# A search among crystals of three elements for a given mean nearest-neighbour distance

Which of 11 crystals of three elements has a mean nearest-neighbour distance of 2.226 Å, to within 0.040 Å? To answer this, candidates are calculated one after another with WC, using SIESTA. For all candidates the mean atomic mass is available in advance. The values are as follows.

| candidate | mean atomic mass (u) |
|---|---|
| Pd4SiGe3 (Pm) | 84.0 |
| LaTiO3 (R-3c) | 47.0 |
| LaSn2Pb (P4/mmm) | 145.9 |
| SnPb3O (Pm-3m) | 151.3 |
| ZnBe3Se4 (P3m1) | 51.0 |
| GeSb2Te4 (R-3m) | 118.1 |
| NiPdSi2 (P2_1/m) | 55.3 |
| InCu2Ag (P4/mmm) | 87.4 |
| MgZn2N2 (P-3m1) | 36.6 |
| CoAuSn8 (C222) | 120.6 |
| Hg3Te2Se (C222) | 156.0 |

Within crystals of three elements, earlier results suggest that the mean nearest-neighbour distance is mostly larger where the mean atomic mass is higher. The candidates are chosen with this in mind.

1. The search started from MgZn2N2, for which the calculated mean nearest-neighbour distance is 2.090 Å.
2. Because the result is too low, a candidate with a higher mean atomic mass followed, namely ZnBe3Se4 with 51.0 u. The calculated value is 2.251 Å.

This crystal meets the requirement, and the search is accordingly closed.